The aim is to find, by calculation with PBEsol in VASP 6.6.1, the biaxial strain in the (001) plane for which the in-plane stress of KAlTe2 (I4/mcm) equals -0.954 GPa within 0.090 GPa. Calculations are available at -2, -1, +1 and +2 % and at no other settings.

We begin at +2 %, where the calculation yields 0.808 GPa. The value so far is too high. Since more stretching needs more tensile stress, the next setting is +1 %, which gives 0.425 GPa. The linear estimate from the last two runs is about -2.6 %, and the nearest available setting, -2 %, yields -0.999 GPa. Here the result agrees with the target of -0.954 GPa to within the tolerance, and the search closes after three runs.